Selection from crystals of space group C2/m that contain molybdenum by mean nearest-neighbour distance

Calculations with PET-MAD-S 1.6 in UPET were performed for one candidate at a time, to identify which of 12 crystals of space group C2/m that contain molybdenum has a mean nearest-neighbour distance of 2.69 Å within 0.03 Å. Known values of the mean atomic mass for the candidates are as follows.

| candidate | mean atomic mass (u) |
|---|---|
| W6Mo | 171.3 |
| HfMo3N4 | 65.3 |
| NbW2Mo3 | 124.7 |
| Ti2Mo3 | 76.7 |
| Mo6C5 | 57.8 |
| WMoSi2Ge2 | 80.2 |
| ZrMoN2 | 53.8 |
| HfTiMo2S8 | 56.2 |
| Nb2WMo2 | 112.3 |
| NbMo2Si6 | 50.4 |
| MoP2 | 52.6 |
| K2MoO4 | 34.0 |

Earlier results for crystals of space group C2/m that contain molybdenum show that those with a higher mean atomic mass mostly have a larger mean nearest-neighbour distance. This trend guided the choice of candidates.

The search starts with MoP2, which gives 2.40 Å. To raise the result, a candidate with a higher mean atomic mass was selected: Ti2Mo3, with 76.7 u. It gives 2.69 Å. This crystal is the one sought, and the search ends after two runs.